At which strain along [010] under uniaxial stress does the volume per atom of VWSi4 (C2/m) come to 13.432 Å³, within 0.006 Å³? This is determined below with SevenNet-0 in SevenNet. The settings considered here are restricted to 0, +1, +2 and +3 %.

The search is begun at 0 %, where 13.301 Å³ is found.

It is known that stretching a crystal usually gives it more volume. With the current value too low, the calculation was therefore repeated at +2 %, which yielded 13.386 Å³.

A linear estimate from the last two runs places the target near +3.1 %. The closest setting available is +3 %, and it yields 13.431 Å³.

This lies within the tolerance, and the search was concluded after three runs.